### Search for a target effective electron mass among crystals that contain gallium

Among 9 crystals that contain gallium, one with an effective electron mass of 0.117 mₑ within 0.003 mₑ is sought. Candidates are calculated one after another using optB88-vdW in VASP. The geometries used here come from an earlier relaxation with PBE+D3(BJ). The table below lists the band gap of each candidate, taken from earlier calculations.

| candidate | band gap (eV) |
|---|---|
| GaInSeS (P-6m2) | 0.520 |
| GaCuCl4 (P2/m) | 0.648 |
| Ga2SeS (P3m1) | 1.024 |
| Ga2TeSe (P6_3mc) | 0.301 |
| Ga8TeSe7 (P3m1) | 0.448 |
| GaInSe2 (P6_3mc) | 0.321 |
| GaInS2 (P6_3mc) | 0.898 |
| Ga7InSe8 (P3m1) | 0.518 |
| Ga3InSe2S2 (P3m1) | 0.755 |

For crystals that contain gallium, previous results show a larger effective electron mass in most cases where the band gap is larger. This relation directs the search.

Calculated first, Ga8TeSe7 has an effective electron mass of 0.087 mₑ. A result below the target calls for a crystal with a larger band gap. The next candidate, Ga7InSe8 (0.518 eV), gives 0.089 mₑ. The value lies below the target. The search therefore moves to GaInSeS, with a larger band gap of 0.520 eV, and obtains 0.118 mₑ. This crystal is therefore the one sought, and the search ends.